Finding a target band gap among crystals of space group I-42m

Candidates are 14 crystals of space group I-42m. Want band gap at 1.168 eV, within 0.100 eV. PBEsol in GPAW 26.7.0, one at a time.

Below is the mean nearest-neighbour distance for every candidate, taken from earlier calculations.

```
candidate   mean nearest-neighbour distance (Å)
Au3AsSe4                                 2.5214
Zn2AlAgS4                                2.3089
VCu3S4                                   2.2161
CdAg2SnSe4                               2.5879
ZrTi3O8                                  1.8987
Na2CdSnTe4                               2.9527
Ag3AsSe4                                 2.4725
Zr3TiO8                                  1.9773
Si7C                                     2.0928
TlAg2PS4                                 2.3206
Cu2GeSe4                                 2.3592
BaCaHf2O6                                2.1859
HfTiSn2O8                                1.9593
NaLaZr2O6                                2.1704
```

We pick using a trend seen before in crystals of space group I-42m. Those with a larger mean nearest-neighbour distance mostly have a smaller band gap. The trend is not assumed beyond crystals of space group I-42m. First calculation, CdAg2SnSe4: 0.000 eV. Under target, so smaller mean nearest-neighbour distance next. Candidate Cu2GeSe4, mean nearest-neighbour distance 2.3592 Å. Result: 0.000 eV. Too low a result points to a smaller mean nearest-neighbour distance, and NaLaZr2O6, at 2.1704 Å, is calculated next, yielding 3.716 eV. Linear estimate for mean nearest-neighbour distance: 2.2999 Å. Zn2AlAgS4 is closest among those left, with 2.3089 Å. Value 1.796 eV. From the last two results, a straight line points to a mean nearest-neighbour distance of about 2.3542 Å. Ran TlAg2PS4 (2.3206 Å): 1.304 eV. End of search. Going by the results and the rule used, the mean nearest-neighbour distance we want is between 2.3206 Å and 2.3592 Å. No candidate left to try is in that window. Nearest so far: TlAg2PS4 (1.304 eV).